Finding the right pressure for a target maximum zone-centre phonon frequency without LO shift of LaAgO2 (P6_3/mmc)

Using BLYP in the unnamed plane-wave code, we search for the pressure that gives LaAgO2 (P6_3/mmc) a maximum zone-centre phonon frequency without LO shift of 708.1 cm⁻¹, within a tolerance of 7.0 cm⁻¹. Only the settings 0, 5, 10 and 20 GPa can actually be computed here.

Our first calculation is at 0 GPa, and it gives 574.2 cm⁻¹. We started at the edge of the range and landed too low. From here the search can only go one way, so we try 5 GPa. This gives 615.0 cm⁻¹. The last two runs, joined by a straight line, point to roughly 16.4 GPa. We take 20 GPa, the nearest option, which gives 706.7 cm⁻¹. This is within the tolerance, and no further runs are needed.